**Locating a target density for WMoP2I2 (P-6m2) by varying the pressure**

We seek the pressure at which WMoP2I2 (P-6m2) attains a density of 9.003 g/cm³, within 0.030 g/cm³, using PBE+D3(BJ) calculations in VASP. Calculations are, however, available only at 0, 2, 4, 6 and 8 GPa, so the answer must be drawn from these settings alone.

A first calculation at 0 GPa produces 8.475 g/cm³.

Because pressure raises the density, a value that is too low indicates which side of the range to explore. The next run, at 4 GPa, yields 8.858 g/cm³.

Taking the last two results to lie on a straight line gives an estimate of about 5.5 GPa, and the run is made at the nearest available setting, 6 GPa. It gives 9.020 g/cm³.

The target of 9.003 g/cm³ is thereby met to within the tolerance, and the search stops here.